Question: at which pressure does the minimum optical phonon frequency of NiAs (NiAs type) reach 143.8 cm⁻¹, within 1.0 cm⁻¹? Calculations with PET-OMat-S in UPET 0.3.1 answer it. The set of possible settings is fixed. It consists of 0, 2.5, 5, 7.5 and 10 GPa.

Start at 0 GPa. Result: 123.6 cm⁻¹. The first run used a setting at one end of the range. Its result was too low. Only settings on one side remain. The next run uses 5 GPa and gives 136.8 cm⁻¹.

Draw a straight line through the last two results. It meets the target at roughly 7.7 GPa. Next run: 7.5 GPa, giving 143.8 cm⁻¹. The result is close enough to the target 143.8 cm⁻¹. No further run is needed.